Using SIESTA 5.4.2 with LDA, the change in volume per atom was computed candidate by candidate to find which of 10 point defects in crystals that contain phosphorus comes to -1.301 % within 0.100 %. Listed below is the distance to the site's neighbours for each candidate, as known from earlier calculations.

```
candidate	crystal structure	defect	mean distance to neighbours (Å)
Ga2In4Sb3P3	Pmm2	12.5% Cd	2.72
Ca2Sc2P2C	P-6m2	12.5% Ge	2.79
GaIn3SbP3	Pmm2	16.7% Sn	2.72
CdSnP2	I-42d	Ge-doped, cell of 40 atoms	2.35
Ga4As3P	P-43m	S-doped, cell of 32 atoms	2.47
Ga3In4AsP6	Cm	12.5% Pb	2.68
CdP2	Pna2_1	Hg-doped, cell of 24 atoms	2.53
GaIn3P4	P-43m	25% Te	2.84
GaTlAsP	Pmm2	25% C, −0.75% biaxial strain in the (001) plane	2.17
In5SbP4	I-4m2	12.5% S	2.63
```

The choice of candidates was guided by earlier results for point defects in crystals that contain phosphorus, in which those with a larger distance to the site's neighbours mostly show a larger change in volume per atom.

1. The search opens with GaIn3P4 with 25% Te, whose change in volume per atom comes out at 11.257 %.
2. As the value is above the target, GaTlAsP with 25% C is chosen next for its smaller distance to the site's neighbours of 2.17 Å, and it gives -3.561 %.
3. Next, Ge-doped CdSnP2 is chosen, since its distance to the site's neighbours of 2.35 Å lies nearest to 2.27 Å, where a straight line through the last two results meets the target. It gives -1.175 %.

Based on the results so far and the rule guiding the search, the sought crystal should have a distance to the site's neighbours between 2.17 Å and 2.35 Å. None of the untried candidates falls in this interval, so the search ended without a match after three runs. The closest result was that of Ge-doped CdSnP2, at -1.175 %.